Which strain along [0001] under uniaxial stress gives TiMoSe4 (P-6m2) a density of 6.22 g/cm³, within 0.01 g/cm³, is determined here by calculations with PBE+D3(BJ) in VASP. Runs could be performed at -1, 0, +1 and +2 % and at no other settings.

The search begins at 0 %, which gives 6.27 g/cm³. Here the value was too high, and stretching a crystal usually lowers its density. The next setting chosen on that basis was +1 %, giving 6.22 g/cm³. Since this is within the tolerance of the target value, the search was complete after two runs.